### Selection of a crystal by effective electron mass from crystals that contain sulfur

The search concerns 12 crystals that contain sulfur, of which one with an effective electron mass of 0.413 mₑ (within 0.009 mₑ) is wanted. Each effective electron mass is calculated separately with LDA in SIESTA. Earlier calculations give the following values of the minimum direct gap for the candidates.

```
candidate   structure  minimum direct gap (eV)
NaBiS2           R-3m                      1.5
TaAu3S4         P-43m                      1.4
ZnHgS2         P6_3mc                      0.5
ZnCd2HgS4          Pm                      0.9
LiBiSCl2         Cmcm                      2.3
Cd5Se4S           R3m                      0.6
In3Se2S            Cm                      0.3
MgCd3Se2S2       Amm2                      1.2
RbInS2          I-42d                      1.8
LiAlS2           P3m1                      1.5
Mg5TeSe2S2       Imm2                      1.8
Cd5TeSe2S2       Imm2                      0.3
```

Among crystals that contain sulfur, a larger effective electron mass is mostly seen where the minimum direct gap is larger, according to earlier results. This guides the selection. As the first candidate, LiAlS2 is calculated, and its effective electron mass comes out as 0.255 mₑ. This is too low, so a crystal with a larger minimum direct gap is taken next: LiBiSCl2, with 2.3 eV. It gives 0.414 mₑ. The crystal sought is thus found after two runs.